Question: which of 12 crystals of space group C2/m that contain sulfur has a minimum direct gap of 0.78 eV, within 0.08 eV? The minimum direct gap is calculated with PBE in CP2K, one candidate at a time. Each candidate's formation energy, as found in earlier calculations, is given in the table.

| candidate | formation energy (eV/atom) |
|---|---|
| TlAu3S2 | -0.06 |
| Pb2TeS | -0.45 |
| Sb2As2Te3S3 | -0.07 |
| TaPb2AsS6 | -0.46 |
| LaLuTl2S4 | -1.52 |
| Pb4Te2SeS | -0.47 |
| Sr4ScNbS8 | -1.69 |
| MgZn2Cd2S5 | -0.69 |
| RbKLa2S4 | -1.93 |
| TaPb2BiS6 | -0.55 |
| AgAu3S2 | 0.10 |
| Rb2LaLuS4 | -1.88 |

In earlier results for crystals of space group C2/m that contain sulfur, formation energies and minimum direct gaps mostly move in opposite directions. A higher formation energy thus suggests a smaller minimum direct gap.

Starting with TaPb2BiS6, the calculation gives 0.66 eV. The value falls short of the target, so the choice moves to a lower formation energy. MgZn2Cd2S5 (-0.69 eV/atom) gives 0.76 eV. This crystal meets the target 0.78 eV, and the search ends.